Locating a target band gap among crystals of space group R3c

The search concerns 10 crystals of space group R3c, of which one with a band gap of 2.795 eV (within 0.100 eV) is wanted. Each band gap is calculated separately with PBE0@PBE in GPAW 26.7.0. Prior to these calculations, the structures had been relaxed with PBEsol. The mean atomic mass of each candidate is already known and is listed below.

```
candidate  mean atomic mass (u)
HfZnO3                       58
GaBiS3                       75
GaInS3                       56
Ag3AsO3                      64
Au3AsS3                     109
InBiS3                       84
NaNbO3                       33
GaInO3                       47
AlBiS3                       66
SiPbS3                       66
```

Earlier results for crystals of space group R3c indicate that a higher mean atomic mass mostly comes with a smaller band gap, and the candidates are chosen with this in mind.

1. The first candidate is GaInO3, for which a band gap of 3.999 eV is obtained.
2. As the value is too high, Ag3AsO3 is calculated next, its mean atomic mass being higher at 64 u. The result is 3.724 eV.
3. Too high a value is obtained, so the search moves to a higher mean atomic mass. For GaBiS3, with 75 u, the result is 1.872 eV.
4. As the value is too low, AlBiS3 is calculated next, its mean atomic mass being lower at 66 u. The result is 2.698 eV.

This crystal is therefore the one sought, and the search is ended.